# Finding the strain along [110] under uniaxial stress at which ZrSO (P4/nmm) has the desired band gap

For ZrSO (P4/nmm), the strain along [110] under uniaxial stress is sought at which the band gap equals 0.610 eV to within 0.005 eV. The calculations use PBEsol in SIESTA 5.4.2. Calculations are possible at 0, +1, +2 and +3 % and at no other settings.

A first run is made at 0 %. It gives 0.581 eV. The first value, obtained at the extreme setting, falls short of the target. Only one side is left open, and the next run, with +1 %, gives 0.611 eV. This is within the tolerance, and the search ends here.